Task: among 11 crystals of space group Amm2, find one whose maximum zone-centre phonon frequency without LO shift is 283.2 cm⁻¹, within 10.0 cm⁻¹. Candidates are computed one after another. We use PET-OMAD-S in UPET.

For every candidate, the mean atomic mass is already known. It is listed below.

```
candidate,mean atomic mass (u)
ZrTi7Si8,40.69
Al4SbP3,40.33
Ga4BiSb3,106.64
In2Cu3Au3,126.40
Ti3Mo3Si4,54.38
La2CdPb,149.36
Zr2HfTiN2,72.80
Ca2InSb,79.18
La2SiGe,94.63
Sc2Zn2CdPt,88.03
Ag7Au2Sn3,125.43
```

For crystals of space group Amm2, mean atomic masses and maximum zone-centre phonon frequencies without LO shift mostly move in opposite directions in earlier results. So a higher mean atomic mass points to a lower maximum zone-centre phonon frequency without LO shift. The choice follows this rule.

The search begins with La2SiGe. It gives 236.9 cm⁻¹. The value falls short of the target. We pick a lower mean atomic mass. Sc2Zn2CdPt has 88.03 u and yields 288.9 cm⁻¹. This matches the target of 283.2 cm⁻¹. The crystal sought is found after two runs.